### Tuning the mean nearest-neighbour distance of LuPO4 (I4_1/amd) by pressure

The aim is to find the pressure that gives LuPO4 (I4_1/amd) a mean nearest-neighbour distance of 1.637 Å, to within 0.002 Å. Runs with PBEsol in VASP settle the question. Runs are available only at the following settings: 0, 5, 10 and 15 GPa.

At 5 GPa, the starting point, the result is 1.653 Å. At this point the value is too high. We know that pressure usually brings the atoms closer together. Following that, the next choice is 15 GPa, and the result is 1.634 Å. The target sits between what 5 GPa and 15 GPa give, so the run at 10 GPa comes next and yields 1.643 Å. No setting meets the tolerance. The target of 1.637 Å lies between the results for 10 GPa and 15 GPa, but neither is close enough. The closest is 15 GPa, with 1.634 Å. A straight line between the two results reaches 1.637 Å at about 13.3 GPa.

For reference, here are all the runs described above, in the order they were carried out.

| pressure (GPa) | mean nearest-neighbour distance (Å) |
|---|---|
| 5 | 1.653 |
| 15 | 1.634 |
| 10 | 1.643 |